## Finding the pressure that gives KSc2CuO4 (C2/m) a chosen lattice parameter b

What pressure gives KSc2CuO4 (C2/m) a lattice parameter b of 3.1986 Å, within 0.0030 Å? PBEsol calculations in Quantum ESPRESSO 7.5 provide the answer. The choice is limited to 0, 2, 4 and 8 GPa, since runs are possible only there.

A first run at 8 GPa yields 3.1519 Å. 2 GPa comes next and gives 3.1981 Å. It was chosen because the value so far is too low and pressure usually shortens the lattice parameters. This meets the target of 3.1986 Å within the tolerance after two runs.